Task: find which of 10 crystals that contain potassium has a shear modulus of 12.0 GPa, within 0.4 GPa. Shear modulus is calculated one candidate at a time with PBEsol in VASP 6.6.1.

The volume per atom of each candidate is known from earlier calculations and is listed below.

```json
[
  {"candidate": "KNa2AuO (P4/mmm)", "volume per atom (Å³)": 21.995},
  {"candidate": "KLaZr2O6 (Pmm2)", "volume per atom (Å³)": 14.044},
  {"candidate": "KNa5P2 (P-6m2)", "volume per atom (Å³)": 25.330},
  {"candidate": "KSrIn3P4 (P-43m)", "volume per atom (Å³)": 29.441},
  {"candidate": "K3SF (Pm-3m)", "volume per atom (Å³)": 24.960},
  {"candidate": "K4BrCl3 (R-3m)", "volume per atom (Å³)": 31.608},
  {"candidate": "K2CuP (Cmcm)", "volume per atom (Å³)": 25.422},
  {"candidate": "K2IBr (P4/mmm)", "volume per atom (Å³)": 39.514},
  {"candidate": "K3Ag (Cu3Au type)", "volume per atom (Å³)": 44.542},
  {"candidate": "K2AgAs (Cmcm)", "volume per atom (Å³)": 29.018}
]
```

In earlier results for crystals that contain potassium, the volume per atom and the shear modulus mostly move in opposite directions. A candidate with a larger volume per atom is therefore expected to have a lower shear modulus.

1. The search starts with K4BrCl3: shear modulus is 9.5 GPa.
2. To raise the value, KSrIn3P4 (volume per atom 29.441 Å³, so smaller) is tried: 8.6 GPa.
3. The result for KSrIn3P4 moved away from the target, against the rule of thumb. Volume per atom is not the only factor. K2AgAs follows, chosen for its smaller volume per atom of 29.018 Å³. Result: 11.9 GPa.

The result lies within the tolerance, so the search stops at this crystal.